Calculations with PBE in GPAW are used to find the pressure at which Zn3P2 (Pn-3m) has a mean nearest-neighbour distance of 2.3724 Å, to within 0.0050 Å. No settings other than 0, 4, 8 and 12 GPa were considered in the runs.

Starting at 0 GPa, a value of 2.4703 Å is obtained. The result is too high, and pressure usually brings the atoms closer together. The next setting is therefore 8 GPa, for which 2.3971 Å is obtained. The target is estimated at about 10.7 GPa by a straight line through the last two points. A run at 12 GPa, the nearest available setting, gives 2.3697 Å. The target of 2.3724 Å is met within the tolerance, and the search is stopped.